# Finding a crystal with a set volume per atom among crystals of two elements

Candidates: 11 crystals of two elements. Target volume per atom: 11.21 Å³, within 0.90 Å³. Method: MACE-MPA-0+D3(BJ) in MACE 0.3.16, one candidate at a time. The table below gives the known mean atomic mass of each candidate.

```
candidate  structure  mean atomic mass (u)
AgI         wurtzite                117.39
SrO        CsCl type                 51.81
GeO2           I-42d                 34.88
SnO2          P3_221                 50.24
ZrO2        fluorite                 41.07
InTe        P6_3/mmc                121.21
GeO2          rutile                 34.88
HfO2        fluorite                 70.16
CaCl2           Pnnm                 36.99
As2S3            P-1                 49.20
PtI2          P2_1/c                149.63
```

For crystals of two elements, mean atomic mass and volume per atom tend to rise together. Earlier results show a higher mean atomic mass mostly paired with a larger volume per atom. This steers the choice.

Candidate one is GeO2 (rutile). Result: 9.56 Å³. This undershoots. The search turns to ZrO2, whose mean atomic mass is higher at 41.07 u. The result is 11.25 Å³. This is the crystal sought. The search ends after two runs.